The shear strain between [001] and [110] at which PbO2 (rutile) reaches a given mean nearest-neighbour distance

Target: a mean nearest-neighbour distance of 2.1689 Å for PbO2 (rutile), within 0.0005 Å. Variable: shear strain between [001] and [110]. Method: PBEsol in VASP 6.6.1. The calculations can be done at 0, +1.5, +3 and +4.5 % and at no other setting.

A first calculation at 0 % yields 2.1750 Å.

The first run used a setting at one end of the range. Its result was too high. Only settings on one side remain. The next run uses +1.5 % and gives 2.1737 Å.

The last step went the right way but not far enough. The next run is at +3 %, further on. It gives 2.1689 Å.

The target was 2.1689 Å. This result is within the tolerance, so the search ends.